For Al2NiCu5 (R-3m) I look for the biaxial strain in the (11-20) plane that brings the density to 7.86 g/cm³, give or take 0.02 g/cm³, using PBEsol in VASP. I can only run the calculations at -3, -2, -1 and 0 %.

The first setting I try is -2 %. Result: 7.76 g/cm³.

Stretching a crystal usually lowers its density. With the current value too low, that points me to -3 %, and the run there gives 7.86 g/cm³. That is within the tolerance, so I stop here after two runs.